Question: which of 10 films with (11-20) faces that contain nitrogen has an electron affinity of 3.089 eV, within 0.050 eV? The electron affinity is calculated for one candidate at a time with WC in GPAW 26.7.0. Structures used here had been relaxed beforehand with PBEsol. From earlier calculations, the band gap of each candidate is:

```
candidate         crystal structure                    film  band gap (eV)
In2AsN(11-20)                   R3m                   3.9 Å           1.48
Ga4AsPN2(11-20)                   –   7 Å, P at the surface           0.65
Ga2AsN(11-20)                     –  7 Å, As at the surface           0.63
ScAlN2(11-20)                  P3m1                   6.7 Å           2.30
Ga4SbAsN2(11-20)                  –  7 Å, Sb at the surface           0.57
AlBPN(11-20)                    R3m                   7.9 Å           0.90
AlGaPN(11-20)                  P3m1                   3.5 Å           2.43
In3SbPN(11-20)                 P3m1                   4.0 Å           1.49
GaAlN2(11-20)                   R3m                   9.4 Å           2.11
AlBN2(11-20)                   P3m1                   4.3 Å           1.89
```

Among films with (11-20) faces that contain nitrogen, a larger band gap has mostly gone with a smaller electron affinity in earlier results, and the search uses this as a guide. First up is GaAlN2(11-20), at 3.649 eV. Too high. Moving to a larger band gap, the next candidate is AlGaPN(11-20) (2.43 eV), which gives 3.079 eV. The crystal meets the requirement, so no further candidates are checked. Total: two runs.